Finding the biaxial strain in the (110) plane that gives Ba2NbFeO6 (P4/mmm) a target density

Using PBEsol in VASP 6.6.1, the biaxial strain in the (110) plane was adjusted from run to run to bring the density of Ba2NbFeO6 (P4/mmm) to 6.55 g/cm³, within 0.01 g/cm³. The available settings are limited to -3, -2, -1 and 0 %.

Run 1 is at −2 % and gives 6.73 g/cm³. The value so far is too high. Since stretching a crystal usually lowers its density, the next run used −1 %, which gave 6.64 g/cm³.

On a straight-line estimate the target falls at about 0.0 %, so the next run is at the nearest setting, 0 %. It gives 6.55 g/cm³. The setting 0 % gives 6.55 g/cm³, which is close enough to 6.55 g/cm³. This concludes the search, after three runs.